Here the search runs over 12 crystals that contain silicon. The aim is a mean nearest-neighbour distance of 2.3353 Å, within 0.0300 Å, and each candidate is calculated separately with Tersoff in LAMMPS.

For every candidate the mean atomic mass is already known, and the table below lists it.

| candidate | structure | mean atomic mass (u) |
|---|---|---|
| Si9Ge | Imm2 | 33 |
| SiGe2 | C2/m | 58 |
| SiO2 | Fd-3m | 20 |
| SiGe | Pnma | 50 |
| Si5Ge | P3m1 | 36 |
| Si9C | Imm2 | 26 |
| SiC | R-3m | 20 |
| SiGe7 | C2/m | 67 |
| Si7Ge3 | Cm | 41 |
| SiGe2 | C222_1 | 58 |
| Si2Ge3 | R3m | 55 |
| Si3C | R3m | 24 |

In earlier results for crystals that contain silicon, the crystals whose mean atomic mass is higher mostly have a mean nearest-neighbour distance that is larger. This trend guides the choice. For SiGe, the first candidate, the calculation gives a mean nearest-neighbour distance of 2.3821 Å. This is too high, so the next candidate should have a lower mean atomic mass: Si7Ge3, with a mean atomic mass of 41 u. It gives 2.3670 Å. Too high. Following the rule of thumb, we choose Si9Ge, whose mean atomic mass of 33 u is lower, and find 2.3557 Å. Its result lies within the tolerance of the target, so this is the crystal sought, found after three runs.